## Searching crystals that contain molybdenum for a wanted density of states near the Fermi level

The question is which of 10 crystals that contain molybdenum has a density of states near the Fermi level of 0.54 states/eV per atom, within 0.02 states/eV per atom. The density of states near the Fermi level is calculated for one candidate at a time with vdW-DF-cx in SIESTA 5.4.2.

The candidates and their known mean atomic masses are:

| candidate | structure | mean atomic mass (u) |
|---|---|---|
| VWMoS6 | Cm | 58.1 |
| PtMoTe2Se2 | Pm | 117.4 |
| MoP | WC type | 63.5 |
| WMoO6 | P4/mmm | 47.0 |
| NbMo2 | Fmmm | 94.9 |
| NbMoSnSe6 | P3m1 | 86.8 |
| CoRe6Mo | P-6m2 | 159.0 |
| Na2ReMoO6 | R-3 | 42.4 |
| ReMo2 | Fmmm | 126.0 |
| Cr6CoMo | P-6m2 | 58.4 |

Among crystals that contain molybdenum, the mean atomic mass and the density of states near the Fermi level have mostly risen together in earlier results: where the mean atomic mass is higher, the density of states near the Fermi level is usually higher. The search uses this as a guide.

VWMoS6 is calculated first and gives 0.38 states/eV per atom.

The result is below the target. I turn to a crystal with a higher mean atomic mass, MoP (63.5 u), which gives 0.39 states/eV per atom.

The value falls short, so I move to NbMoSnSe6, where the mean atomic mass is higher (86.8 u). It gives 0.44 states/eV per atom.

A linear estimate from the last two results gives a mean atomic mass of about 133.4 u. The closest remaining candidate is ReMo2 (126.0 u). Its result is 0.89 states/eV per atom.

The last two results, on a straight line, call for a mean atomic mass near 95.5 u. NbMo2 comes closest with 94.9 u and gives 0.53 states/eV per atom.

That matches the target of 0.54 states/eV per atom, and the search stops after five runs.